### Pressure as a control parameter for the mean nearest-neighbour distance of LiRh2As (Heusler)

It is to be determined at which pressure the mean nearest-neighbour distance of LiRh2As (Heusler) reaches 2.5601 Å, within 0.0030 Å. This is answered by calculations with optB88-vdW in VASP 6.6.1. No setting other than 0, 3, 6 and 12 GPa can be used in a run.

Starting at 0 GPa, the first result is 2.5748 Å. The next setting is 6 GPa, since the value so far is too high and pressure usually brings the atoms closer together. The run with 6 GPa returns 2.5461 Å. The last two runs are joined by a straight line, which meets the target at roughly 3.1 GPa. A run at 3 GPa, the nearest available setting, yields 2.5598 Å. The search is complete after three runs: the setting 3 GPa gives 2.5598 Å, which meets the target of 2.5601 Å.